Exercise: which of 12 crystals of space group Ima2 has a shear modulus of 26 GPa, within 3 GPa? The shear modulus is calculated with MACE-MPA-0 in MACE 0.3.16, one candidate at a time.

Start from volume per atom, known for each candidate from earlier calculations.

```
candidate,volume per atom (Å³)
CoNiB,8.73
In2AsP,28.09
HfTaSi,17.36
TiCoMo,14.11
CoPdB,10.34
MgZn2HgO4,14.39
GaTlAsP,25.65
CoPtB,10.57
ZrTaSi,17.74
Ba2ZnBiAs,34.97
GaB3SbAs3,17.12
FeSiPb,17.28
```

Earlier results for crystals of space group Ima2 show volume per atom and shear modulus mostly moving in opposite directions: a larger volume per atom, a lower shear modulus. The next candidate is chosen accordingly. We start with ZrTaSi: 88 GPa. The result is above the target, so we move to a larger volume per atom and take Ba2ZnBiAs, at 34.97 Å³. Result: 15 GPa. To bring the value up, we choose a smaller volume per atom. In2AsP has 28.09 Å³ and gives 24 GPa. This is the one looked for. It agrees with 26 GPa within the tolerance.